The aim here is to find the thickness of a film with (100) faces at which the ionisation energy of Na3AsSe4 (P-42_1c) reaches 5.527 eV, within 0.010 eV. Calculations with PBE in VASP provide the answer. Because runs can only be performed at 7.4, 11.1, 14.8 and 18.6 Å, the question comes down to choosing among these settings.

The first run, at 18.6 Å, gives 5.501 eV.

Since the opening run was already at an extreme setting and fell short, the search could only move in one direction from there. It turned next to 11.1 Å, which yields 5.559 eV.

Since the results at 11.1 Å and 18.6 Å bracket the target, the search moves to 14.8 Å, in between them, and obtains 5.526 eV.

This is within the tolerance of the target value, so no further runs are needed.